### Finding the thickness of a film with (10-10) faces that gives CuBi (NiAs type) a chosen surface energy

We want to find the thickness of a film with (10-10) faces at which CuBi (NiAs type) has a surface energy of 0.584 J/m², give or take 0.008 J/m². The runs use PBEsol in GPAW 26.7.0. Only the settings 3.8, 7.5, 11.3 and 15 Å can be computed, and the search is restricted to these values.

Our starting point is 7.5 Å, which gives 0.543 J/m². Too low so far. We need a second point to see the trend, and a run at 15 Å gives 0.614 J/m². Since the results at 7.5 Å and 15 Å bracket the target, the next run is at 11.3 Å, between the two. This gives 0.588 J/m². This is within the tolerance, so the search ends here.

The table below lists all of the runs described above, in the order in which they were made.

| thickness (Å) | surface energy (J/m²) |
|---|---|
| 7.5 | 0.543 |
| 15 | 0.614 |
| 11.3 | 0.588 |